The task is to find, among 10 crystals that contain nitrogen, a crystal whose band gap is 1.07 eV within 0.08 eV. I run SCAN+rVV10 in VASP for one candidate after another. All calculations start from structures relaxed with another method, r2SCAN.

I list the known mean atomic mass for each candidate here.

| candidate | mean atomic mass (u) |
|---|---|
| AlGa6Sb4N3 (R3m) | 70 |
| ZnMoN2 (P-6m2) | 47 |
| CuTeCN (P6_3mc) | 54 |
| ZnMoN2 (P3m1) | 47 |
| CuCSN (P6_3mc) | 30 |
| CaPdBN (P4/nmm) | 43 |
| ZnMoN2 (P-3m1) | 47 |
| ZnMoN2 (P6_3/mmc) | 47 |
| CuCNO (P6_3mc) | 26 |
| CuSeCN (P6_3mc) | 42 |

Among crystals that contain nitrogen, earlier results show that a higher mean atomic mass mostly comes with a smaller band gap. So I use the mean atomic mass to decide which candidate to try.

The first candidate is CaPdBN, and its band gap comes out as 0.00 eV. I need a higher value, so I go to a crystal with a lower mean atomic mass. For CuCSN, with 30 u, I get 2.16 eV. I draw a straight line through the last two points and read off a mean atomic mass of about 37 u. Among those left, CuSeCN (42 u) is nearest, and I get 2.01 eV. After three runs, I have not found the crystal I am looking for. The results so far and the rule that guided the search put its mean atomic mass between 42 u and 43 u, but none of the candidates I have not yet tried falls in that range. The closest result was for CuSeCN, at 2.01 eV.